# Finding one of the crystals that contain nitrogen with the wanted band gap

Our aim was to identify, among 12 crystals that contain nitrogen, a crystal with a band gap of 4.09 eV to within 0.20 eV. Each candidate's band gap was calculated in turn with TPSS in VASP 6.6.1. The geometries entering these calculations come from an earlier relaxation with PBEsol. Below, each candidate appears with its mean atomic mass, which was available from the outset.

```
candidate   structure  mean atomic mass (u)
TiV2MoN4        P-3m1                  37.7
MgSiN2         Pna2_1                  20.1
B2PN              R3m                  16.7
Y2ScGaN4         R-3m                  43.6
TaWCN             R3m                  97.7
Hf4C3N           Cmmm                  95.5
YSc3GaN5           Cm                  36.4
AlBN2          Pmc2_1                  16.5
ScGaN2           P3m1                  35.7
YAlIn2N4         R-3m                  50.2
Y2Al3In3N8       R-3m                  44.7
Si5GeN8           I-4                  23.2
```

Since earlier work on crystals that contain nitrogen found that a higher mean atomic mass usually accompanies a smaller band gap, the candidates were chosen with this in mind.

1. The search opened with Y2ScGaN4, which gave 0.58 eV.
2. Since the value lay below the target, the next candidate was AlBN2, which has a lower mean atomic mass of 16.5 u, and its calculation returned 4.00 eV.

That matches the target of 4.09 eV, and the search was complete.